## Which pressure gives PbSe (rock salt) the bulk modulus we want?

Using PBEsol in VASP, we search for the pressure at which the bulk modulus of PbSe (rock salt) equals 80 GPa within 2 GPa. In this exercise, calculations are limited to 0, 2, 4, 6 and 8 GPa.

The calculation at 0 GPa comes out at 54 GPa. Our first run sat at the end of the range of settings, and its value came out too low. Only settings on one side remain, so we try 2 GPa next, which gives 62 GPa. A straight line through the last two runs reaches the target at about 6.5 GPa. The nearest available setting is 6 GPa, which gives 80 GPa. That meets the target of 80 GPa within the tolerance, and the search ends.